We wanted to find the pressure at which AlIn5P6 (P-4m2) had a mean nearest-neighbour distance of 2.4401 Å, give or take 0.0030 Å. For that we ran PBEsol in GPAW. Only the settings 0, 1.5, 3 and 6 GPa are admissible for the calculations.

We started at 0 GPa and got 2.5008 Å.

Since pressure usually brings the atoms closer together, and our value was too high, we went to 1.5 GPa next. It came out at 2.4839 Å.

Joining the last two results with a straight line pointed to about 5.4 GPa for the target. The run at 6 GPa, the nearest available setting, gave 2.4412 Å.

That landed within the tolerance, which ended the search.

The runs we described are gathered here in the order in which we carried them out.

```
pressure (GPa)  mean nearest-neighbour distance (Å)
0                                            2.5008
1.5                                          2.4839
6                                            2.4412
```